The aim here is a static permittivity of 13.04 for SiGeO4 (Cmmm), to within 0.20, by adjusting the biaxial strain in the (001) plane. Each trial is a calculation with PBEsol in VASP 6.6.1. It helps to keep in mind that the calculations cover just 0, +1, +2 and +3 %, and nothing beyond these settings.

We begin at 0 %, which gives 12.22. The first run already used a setting at one end of the available range, and its result came out too low. That leaves only settings on one side to try, so the next run uses +2 %. It gives 14.14. Following a straight line through the latest two runs leads to roughly +0.9 %. At +1 %, the closest setting, the value is 13.02. This result is within the tolerance, which brings the search to an end.